Searching crystals that contain copper for a wanted maximum zone-centre phonon frequency without LO shift

We search 8 crystals that contain copper for one with a maximum zone-centre phonon frequency without LO shift of 237.62 cm⁻¹, allowing 6.00 cm⁻¹ either way. Each candidate is calculated on its own, with r2SCAN+rVV10 in VASP. For every candidate, the mean atomic mass is known in advance:

\begin{tabular}{lrr}
\hline
candidate & structure & mean atomic mass (u) \\
\hline
CuI & P4/nmm & 95 \\
InCuAgPd & F-43m & 98 \\
CuBr & P4/nmm & 72 \\
CuBr2 & CdI2 type & 74 \\
Cu2ReCl6 & R-3 & 58 \\
CuCl2 & C2/m & 45 \\
CuSe & P4/nmm & 71 \\
GaCuS2 & P4/mmm & 49 \\
\hline
\end{tabular}

To choose well, we use what earlier results show for crystals that contain copper, namely that a higher mean atomic mass mostly comes with a lower maximum zone-centre phonon frequency without LO shift. Our first candidate, CuBr2, gives 175.24 cm⁻¹. We are below the target, which points to a lower mean atomic mass. The next candidate is Cu2ReCl6, with a mean atomic mass of 58 u, and it gives 347.77 cm⁻¹. With a straight line through the last two results, the target should be at a mean atomic mass of about 68 u. Nearest to that among the rest is CuSe, at 71 u, which gives 237.02 cm⁻¹. That is the crystal we wanted. The search ends here.